## Pressure as a means of fixing the lattice parameter a of ScCu2 (I4/mmm)

For ScCu2 (I4/mmm), the pressure is sought that gives a lattice parameter a of 3.21 Å, with a tolerance of 0.01 Å. All runs use PBE in Quantum ESPRESSO. Calculations can be carried out at the following settings only: 0, 2.5, 5 and 10 GPa.

An initial run at 0 GPa returns 3.30 Å. The current result is too high. It is known that pressure usually shortens the lattice parameters, so the search moves to 2.5 GPa, where the value is 3.27 Å. Not far enough yet. The next setting, 10 GPa, lies further in the same direction and returns 3.21 Å. With 3.21 Å, the run at 10 GPa satisfies the target, so the search stops here after three runs.